**Search over strain along [110] under uniaxial stress for the uniaxial stress of SiC (zinc blende)**

Target: a uniaxial stress of −11.652 GPa for SiC (zinc blende), within 1.000 GPa. Setting varied: strain along [110] under uniaxial stress. Method: PBEsol in VASP. Values are available at -2.4, -1.2, +1.2 and +2.4 %. Other settings have no entries.

At +1.2 %, the first run gives 5.309 GPa. The last value was too high. It is known that more stretching needs more tensile stress. The next run therefore uses −2.4 %, and the result is −11.684 GPa. The target is met within the tolerance. The search ends after two runs. Interpolating between the runs gives about −2.39 % for exactly −11.652 GPa.